The task is to determine the thickness of a film with (101) faces at which the mean nearest-neighbour distance of Al2Cu (I4/mcm) reaches 2.5070 Å, within 0.0006 Å. This is addressed by calculations with PET-OMat-S in UPET. Calculations are available only at the following settings: 3.8, 5.7, 7.6 and 9.5 Å.

A first calculation at 7.6 Å yields 2.5060 Å. With the value too low and only one run available, the correct direction is unknown. A run at 3.8 Å gives 2.4830 Å. Since the last step was in the wrong direction, the search turns to 9.5 Å, on the opposite side, which yields 2.5074 Å. This satisfies the tolerance, and the search is concluded.

A summary of the runs, arranged in the order in which they were made, is given in the following table.

```
thickness (Å),mean nearest-neighbour distance (Å)
7.6,2.5060
3.8,2.4830
9.5,2.5074
```